### Exercise: screening crystals that contain sulfur for a chosen density

Which of 14 crystals that contain sulfur has a density of 3.919 g/cm³, within 0.100 g/cm³? I calculate the density with PBE+D3(BJ) in GPAW, one candidate at a time.

Below is the mean atomic mass of all candidates, known before the search.

| candidate | structure | mean atomic mass (u) |
|---|---|---|
| CeSO | half-Heusler | 63 |
| W2SeS3 | P-6m2 | 90 |
| GaS | R3m | 51 |
| PtSnSeS3 | P3m1 | 81 |
| VMoSe2S2 | P3m1 | 61 |
| NbRe3Se4S4 | Pm | 91 |
| WTeS | P-6m2 | 114 |
| HfMoTeS3 | P3m1 | 83 |
| HfSn3S8 | P-3m1 | 66 |
| Mo2SeS3 | P-6m2 | 61 |
| ZrMoS4 | Cm | 53 |
| W2Mo2Se5S3 | P3m1 | 88 |
| W3MoSe4S4 | Pm | 91 |
| Zn2In2S5 | P-3m1 | 58 |

For crystals that contain sulfur, a higher mean atomic mass has mostly gone with a higher density in earlier results, and this guides my choice.

1. I begin the search with VMoSe2S2 and obtain 5.645 g/cm³.
2. The result is above the target. I therefore choose GaS, with a lower mean atomic mass of 51 u, and get 3.894 g/cm³.

With this result I have found the crystal I was looking for.